Search over biaxial strain in the (110) plane for a wanted volume per atom of Al2Cu (I4/mcm)

The aim of this search is to find the biaxial strain in the (110) plane at which the volume per atom of Al2Cu (I4/mcm) reaches 15.130 Å³, within 0.020 Å³. Each setting is checked by a calculation with PET-OMat-S in UPET 0.3.1. Runs are possible only at the following settings: 0, +1, +2 and +3 %.

At 0 %, the starting point, the result is 14.874 Å³.

The value obtained so far is too low. Because stretching a crystal usually gives it more volume, the search moves to +2 %, which gives 15.123 Å³. With this, the target of 15.130 Å³ is met within the tolerance, and no further runs are needed.